Finding a crystal with a target elastic constant C11 among crystals that contain lithium

Here we search among 11 crystals that contain lithium for a crystal with an elastic constant C11 of 271.4 GPa, give or take 6.0 GPa. Each candidate is calculated separately with PET-OMat-S in UPET.

For each candidate we also know the mean nearest-neighbour distance from previous calculations. These values are collected in the following table.

| candidate | structure | mean nearest-neighbour distance (Å) |
|---|---|---|
| LiMn2NiSb2 | R3m | 2.5670 |
| Li2CdSiGe2 | R3m | 2.5624 |
| Li2InPb | P6_3/mmc | 2.9392 |
| RbLiSe | P4/nmm | 2.9442 |
| SrLi4 | P6_3/mmc | 3.0518 |
| Li2FeCoP2 | P-4m2 | 2.3423 |
| LiSbTe2 | R3m | 2.8309 |
| Li2IrMoO6 | R3 | 1.9475 |
| LiCrSeS | R3m | 2.4982 |
| LiAlTe2 | I-42d | 2.6824 |
| LiAg | CsCl type | 2.7551 |

For crystals that contain lithium, earlier results suggest that a larger mean nearest-neighbour distance usually goes together with a lower elastic constant C11. This gives us a useful hint about which candidate to try next.

1. Our first choice is Li2CdSiGe2. Its elastic constant C11 turns out to be 76.4 GPa.
2. That falls short of the target, so we move to a smaller mean nearest-neighbour distance and calculate Li2IrMoO6 (1.9475 Å). The result is 270.5 GPa.

Since this result falls within the tolerance, we have found the crystal that matches 271.4 GPa, after two runs.